This search goes through 13 crystals of space group Fm-3m looking for a band gap of 2.3 eV, within 0.2 eV. We run WC in FLEUR MaX-R8.1 on one candidate at a time. For the geometry, we relied on structures relaxed earlier with r2SCAN. Below is the mean atomic mass for every candidate, known before the search starts.

| candidate | mean atomic mass (u) |
|---|---|
| Cs2SnBr6 | 96.0 |
| Ni3Sn | 73.7 |
| AlCu3 | 54.4 |
| Sr2HfGeO6 | 52.2 |
| Ba2TaAsO6 | 62.7 |
| K2TaBiO6 | 56.4 |
| TiSnPb2O6 | 67.7 |
| ZrHfPb2O6 | 78.0 |
| Sr2HfPbO6 | 65.7 |
| Sr2HfSiO6 | 47.8 |
| Sr2HfSnO6 | 56.8 |
| Sr2TiSnO6 | 43.8 |
| InPd6Sn | 109.0 |

We lean on earlier results for crystals of space group Fm-3m, in which a higher mean atomic mass mostly goes together with a smaller band gap. The search opens with Sr2TiSnO6. Its band gap is 3.1 eV. Too high. Going to a higher mean atomic mass, we tried Sr2HfGeO6 (52.2 u) and got 4.5 eV. For Sr2HfGeO6 the result moved away from the target, which shows that the mean atomic mass alone does not settle it. The search continues. To bring the value down to the target, we chose a crystal with a higher mean atomic mass, namely ZrHfPb2O6 at 78.0 u. The result is 2.3 eV. This is the one we were looking for, found after three runs.